For NiPtGe (Pm), the uniaxial stress is to be brought to -1.8 GPa, within 0.2 GPa, by choice of strain along [001] under uniaxial stress. Each run is a calculation with PBEsol in VASP 6.6.1. The set of settings for which results can be obtained is limited to -2, -1, +1 and +2 %.

The first run, at +2 %, gives 1.9 GPa. The current result is too high. It is known that more stretching needs more tensile stress. The search therefore moves to +1 %, which yields 1.0 GPa. A straight line through the last two runs reaches the target at about -2.1 %. The nearest available setting is -2 %, which gives -1.9 GPa. This meets the target -1.8 GPa within the tolerance. The search ends, having taken three runs.